Identification of a crystal with a specified density among crystals that contain platinum

This section describes a search among 11 crystals that contain platinum for a density of 9.0 g/cm³, with a tolerance of 0.2 g/cm³. Calculations are performed with PET-MAD-S 1.6 in UPET, one candidate at a time.

The mean atomic mass of each candidate is already known and is listed in the following table.

```
candidate          mean atomic mass (u)
PtP2 (Pa-3)                          86
ZnCd2Pt (P4/mmm)                    121
Na2PtF6 (P-3m1)                      39
AlNiPtAs (Pmn2_1)                    89
Zr3PtS8 (R-3m)                       60
PtSe (P4_2/m)                       137
NiPtGe2 (Pmn2_1)                    100
LiMgPtSn (F-43m)                     86
KYPt2Bi2 (Pmm2)                     156
CoPtSeO (R3m)                        87
PtSnSe4 (Imma)                      105
```

Earlier results for crystals that contain platinum show that those with a higher mean atomic mass mostly have a higher density. This is used to guide the choice of candidates. For Na2PtF6, the first candidate, the calculated density is 5.3 g/cm³. The last result falls short of the target. A candidate with a higher mean atomic mass is therefore calculated: AlNiPtAs (89 u), which yields 10.0 g/cm³. A lower mean atomic mass is sought in the next candidate because the last result lies above the target. This leads to PtP2, with 86 u, which gives 9.1 g/cm³. With this result inside the tolerance, the crystal is identified as the one sought, after three runs.